### Finding the thickness of a film with (001) faces that gives Al2Ni (Immm) a chosen density of states near the Fermi level

The task is to find the thickness of a film with (001) faces at which Al2Ni (Immm) has a density of states near the Fermi level of 0.801 states/eV per atom. A deviation of 0.020 states/eV per atom is allowed. Each run uses PBE in Quantum ESPRESSO. Only a fixed set of settings is available. These are 4, 8, 12 and 16 Å.

We start at 16 Å. The result is 0.476 states/eV per atom. The first run used the setting at one end of the range, and its result was too low. Only settings on one side of it are left. The next run uses 12 Å. It gives 0.518 states/eV per atom.

We moved toward the target but did not reach it. We continue to 8 Å. This gives 0.571 states/eV per atom. The direction was right, but the step was too small. The next run is at 4 Å. The result is 0.796 states/eV per atom. The result agrees with 0.801 states/eV per atom within the tolerance. The search ends after four runs.